Setting the band gap of ZnS (R3m) through control of thickness of a film with (11-20) faces

For ZnS (R3m), the thickness of a film with (11-20) faces is sought at which the band gap comes to 2.591 eV, with a tolerance of 0.020 eV. Each run uses PBE as implemented in Quantum ESPRESSO. The available runs are restricted to the settings 3.8, 5.8, 7.7 and 9.6 Å.

The search starts at 9.6 Å, where the result is 2.439 eV.

Because the initial run was made at the extreme setting and its value was too low, the search could continue in one direction only. At 5.8 Å the value is 2.592 eV. With this result the target of 2.591 eV is met within the tolerance, and the search ends.